I looked for an electron affinity of 0.8 eV, within 0.1 eV, among 12 films with (110) faces. Each candidate was calculated in turn, using PBEsol+D3(BJ) in GPAW. The structures were relaxed first, with r2SCAN. These calculations used them as they were. These are the band gaps from earlier calculations, one per candidate.

```
candidate     crystal structure    film  band gap (eV)
CsKF2(110)               P4/mmm  11.4 Å          4.545
CuBr(110)           zinc blende   8.1 Å          1.341
CdGeAs2(110)              I-42d   8.4 Å          0.632
SrCaPCl(110)             P4/mmm  12.1 Å          0.722
GaSb(110)           zinc blende  10.8 Å          0.472
InSb(110)           zinc blende  13.8 Å          0.467
HgS(110)            zinc blende   4.2 Å          1.218
GaAs(110)           zinc blende   6.0 Å          0.274
Ga2SeS(110)              Pmn2_1  10.4 Å          1.420
Li2SiO3(110)             Cmc2_1   4.7 Å          3.927
MgTe(110)             rock salt  12.5 Å          0.588
Rb2SiF6(110)              Fm-3m  11.9 Å          6.663
```

For films with (110) faces, earlier results show a clear trend. A larger band gap usually means a smaller electron affinity. So I picked candidates with that in mind.

I started with Li2SiO3(110), which gave 1.6 eV.

The value was too high, so the next candidate needed a larger band gap. CsKF2(110) has 4.545 eV. Its result was 0.7 eV.

That matches 0.8 eV within the tolerance. This is the one. It took two runs.